Among 12 crystals that contain germanium, we look for a minimum direct gap of 1.26 eV, allowing a tolerance of 0.20 eV. The minimum direct gap is computed with r2SCAN in VASP 6.6.1, one candidate at a time. Earlier calculations provide the mean nearest-neighbour distance for every candidate. These values are collected below.

| candidate | mean nearest-neighbour distance (Å) |
|---|---|
| Ge3PbTe4 (R3m) | 2.850 |
| LaGe2BiO6 (R-3m) | 2.009 |
| Mg2GeSn2O8 (C2/m) | 1.940 |
| Si2Ge2SnC (Imm2) | 2.117 |
| MgGeSnS3 (P3m1) | 2.703 |
| SiGeO4 (I-4) | 1.644 |
| Si14GePb (P-4m2) | 2.377 |
| Si5Ge3 (P3m1) | 2.377 |
| SiGe2 (Imm2) | 2.408 |
| Cs2GeH6 (Fm-3m) | 1.995 |
| Si2GeC5 (Cm) | 1.745 |
| ZrHfGe2O8 (Cm) | 1.839 |

Earlier results for crystals that contain germanium show a tendency for the minimum direct gap to be smaller when the mean nearest-neighbour distance is larger. This is used to guide the selection. The first candidate is MgGeSnS3, with a minimum direct gap of 0.62 eV. With the result below the target, we continue with Si14GePb, whose mean nearest-neighbour distance is smaller at 2.377 Å. It gives 0.20 eV. Contrary to the rule of thumb, Si14GePb takes the result further from the target. The mean nearest-neighbour distance evidently does not decide alone, and we continue. Since the result is too low, the next candidate should have a smaller mean nearest-neighbour distance. We choose Si2Ge2SnC, with 2.117 Å, and obtain 0.59 eV. From the last two results, a linear estimate suggests a mean nearest-neighbour distance of about 1.670 Å. We therefore calculate SiGeO4, whose mean nearest-neighbour distance of 1.644 Å is the closest left, and obtain 5.50 eV. The last two results define a straight line that reaches the target at a mean nearest-neighbour distance of about 2.052 Å. The nearest candidate still available is LaGe2BiO6, with 2.009 Å, and its result is 1.35 eV. This value agrees with the target of 1.26 eV within the tolerance, so this crystal is the one looked for.